Density of crystals with the Heusler structure: locating a target value

Problem: which of 15 crystals with the Heusler structure has a density of 5.80 g/cm³, within 0.30 g/cm³? The density is calculated with PBEsol in VASP 6.6.1, one candidate at a time.

The table below gives the known mean atomic mass of each candidate.

| candidate | mean atomic mass (u) |
|---|---|
| ZrInCu2 | 83 |
| ZnNi2Ge | 64 |
| FeNi2Si | 50 |
| LuInCu2 | 104 |
| Lu2MgGa | 111 |
| Ni2AgSn | 86 |
| Co2NiSi | 51 |
| Ni2RuSn | 84 |
| TaGaNi2 | 92 |
| HfFe2C | 76 |
| Li2InCd | 60 |
| FeCoPt2 | 126 |
| Al2CoCu | 44 |
| Cu2AgGe | 77 |
| Li2CuSb | 50 |

In earlier results for crystals with the Heusler structure, the mean atomic mass and the density mostly rise together: a higher mean atomic mass, a higher density. This trend guides the search among the candidates.

We start with Ni2AgSn. The result is 10.13 g/cm³.

The last result is too high, so the next candidate has a lower mean atomic mass: Al2CoCu, with 44 u. It gives 6.08 g/cm³.

The result is within the tolerance, so this is the crystal that was looked for.